For LiZnPS4 (I-4), the pressure is changed until the band gap is 2.42 eV, within 0.02 eV. All runs are done with PBEsol in VASP. Only the values 0, 1.5, 3 and 4.5 GPa can be sampled in the calculations.

The search begins at 0 GPa, which gives 2.60 eV. Run one used the outermost setting, and the value came out too high. The remaining settings are all on one side. The search moved to 1.5 GPa. This run gave 2.52 eV. From a straight line through the last two points, the target lies at about 3.4 GPa. The run at 3 GPa gives 2.45 eV. Not far enough yet. Continuing in the same direction, the run at 4.5 GPa gives 2.37 eV. The results for 3 GPa and 4.5 GPa lie on either side of the target of 2.42 eV. These settings are neighbours. Neither is within the tolerance, so no setting fits. The nearest result is 2.45 eV, from 3 GPa. Between the two, a straight line reaches the target at about 3.6 GPa.